Using PBEsol in GPAW 26.7.0, I looked for the biaxial strain in the (0001) plane that brings the in-plane stress of ScInO3 (R3c) to 4.12 GPa, to within 0.80 GPa. I should say that runs are possible at -2.4, -1.2, +1.2 and +2.4 % and at nothing in between.

At -2.4 %, the first calculation gave -8.14 GPa. The value so far is too low. Since more stretching needs more tensile stress, the next setting belongs on the side that corrects this, so I tried -1.2 %, which gives -4.00 GPa.

The linear estimate from the two latest runs is about +1.2 %. At +1.2 %, the nearest setting available, the result was 3.85 GPa. This result is close enough to 4.12 GPa, so no further runs are needed. The search took three runs in total.